Screening crystals that contain vanadium for a target Young's modulus

Among 9 crystals that contain vanadium, I'm looking for one whose Young's modulus comes to 416.8 GPa, within 10.0 GPa. Method: PET-OMAD-S in UPET, one candidate per run. We already have the volume per atom for all candidates from earlier calculations:

```
candidate  structure  volume per atom (Å³)
Ta2VC3          Immm                10.302
NbVN2          P-62m                 9.595
Ti2VC2N        P-3m1                 9.269
Ta4V6SiGe      P-3m1                14.422
Ta5VC6         P-3m1                10.585
Li3VTe4        P-43m                34.597
V2WN3          P-62c                 8.961
TiVW2O8         Cmm2                10.531
VWSi4           Cmmm                12.984
```

Past results on crystals that contain vanadium point one way. A larger volume per atom usually comes with a lower Young's modulus, and that helps decide what to try.

I started with Ti2VC2N, which gives a Young's modulus of 446.8 GPa. Too high. Going to a larger volume per atom, I picked Ta5VC6 (10.585 Å³), which gives 416.8 GPa. So this crystal is the one, and no further candidates need checking.